This brief searches 10 crystals of space group C2/m for one whose effective hole mass is 1.625 mₑ, to within 0.030 mₑ. Each candidate is calculated in turn with PBE, using GPAW 26.7.0. For each candidate, the band gap is already available from earlier calculations.

```
candidate    band gap (eV)
TiPt2SnS8              0.4
CsLi2AuS2              2.6
Na2LaLuS4              2.4
K4AgAuBi2              0.8
Cu7AuO4                0.3
NaCrSe2                0.7
Na2In2S3               1.4
CsLiAu2S2              2.1
LiTl2Bi3Se6            0.4
SiGe4SnN8              1.2
```

For crystals of space group C2/m, earlier results suggest that the band gap and the effective hole mass tend to rise together. Candidates with a larger band gap are therefore expected to have a larger effective hole mass.

The search begins with LiTl2Bi3Se6. Its effective hole mass is 0.306 mₑ. The result lies below the target. The next candidate therefore has a larger band gap: CsLi2AuS2, at 2.6 eV, which gives 1.631 mₑ. That matches the target of 1.625 mₑ, so this is the crystal that was sought.